This section describes a search among 9 films with (11-20) faces for an electron affinity of 4.02 eV, with a tolerance of 0.10 eV. Calculations are performed with PBE+D3(BJ) in SIESTA 5.4.2, one candidate at a time. These calculations were performed on structures that had already been relaxed at the r2SCAN level.

The following table lists the band gap of every candidate, as known from earlier calculations.

| candidate | crystal structure | film | band gap (eV) |
|---|---|---|---|
| NaBiS2(11-20) | R-3m | 4.1 Å | 2.302 |
| CaSb2O6(11-20) | P-31m | 8.0 Å | 1.783 |
| CaAgAs(11-20) | P6_3/mmc | 8.8 Å | 0.373 |
| In3AsP2(11-20) | P3m1 | 4.3 Å | 1.841 |
| InB3Sb2P2(11-20) | R3m | 3.7 Å | 1.033 |
| CaClF(11-20) | P6_3/mmc | 9.8 Å | 5.300 |
| MgZnSe2(11-20) | P3m1 | 6.2 Å | 2.778 |
| GaAlAs2(11-20) | R3m | 6.1 Å | 0.365 |
| CsCd4P3(11-20) | R-3m | 4.3 Å | 1.302 |

Candidates are selected using a trend found in earlier results for films with (11-20) faces: those with a larger band gap mostly have a smaller electron affinity. The calculation of NaBiS2(11-20) is carried out first and gives 2.35 eV. The last result falls short of the target. A candidate with a smaller band gap is therefore calculated: CaAgAs(11-20) (0.373 eV), which yields 3.34 eV. A smaller band gap is sought in the next candidate because the last result lies below the target. This leads to GaAlAs2(11-20), with 0.365 eV, which gives 4.74 eV. The search was ended at this stage. According to the guiding rule and the values computed so far, a band gap between 0.365 eV and 0.373 eV would be required. None of the untried candidates has a band gap in that range. The closest value, 3.34 eV, was obtained for CaAgAs(11-20).